Using MS1 in VASP, we calculate the effective hole mass of 9 crystals that contain sulfur one by one until one reaches 0.487 mₑ within 0.060 mₑ. Known band gap of the candidates, from earlier calculations:

```
candidate         band gap (eV)
Sr6Si2SO (C2/m)           1.069
Zr2HfGeS8 (C222)          0.947
MgCdS2 (P3m1)             2.520
Al2TeS2 (I4_1md)          3.203
SiS2 (I-42d)              3.898
SrAg2S2 (P-3m1)           1.235
La2TaNbS8 (C2)            0.911
Al3GaTe2S4 (Cm)           2.360
AlGa3Te2S4 (Cm)           2.454
```

Earlier results show that for crystals that contain sulfur the band gap and the effective hole mass mostly rise together: a larger band gap, a larger effective hole mass. The choice follows this rule. Starting with AlGa3Te2S4, we obtain an effective hole mass of 1.827 mₑ. Too high. We move to a smaller band gap and take La2TaNbS8 (0.911 eV), which gives 0.495 mₑ. This is the crystal that was looked for, and the search ends.